The aim is to find the strain along [1-100] under uniaxial stress at which the density of Ga3InS4 (P3m1) comes to 4.193 g/cm³, within 0.006 g/cm³, using PBE+D3(BJ) calculations in GPAW 26.7.0. Calculations can be carried out only at the following settings: -3, -1.5, 0, +1.5 and +3 %.

Starting at +1.5 %, the result is 4.102 g/cm³.

So far the result is too low, and stretching a crystal usually lowers its density. This points to −1.5 % as the next setting, which yields 4.164 g/cm³.

From a linear estimate through the last two runs, the target lies near −2.9 %. The run at −3 %, the closest available, gives 4.197 g/cm³.

That result lies within the tolerance, so the search stops here after three runs.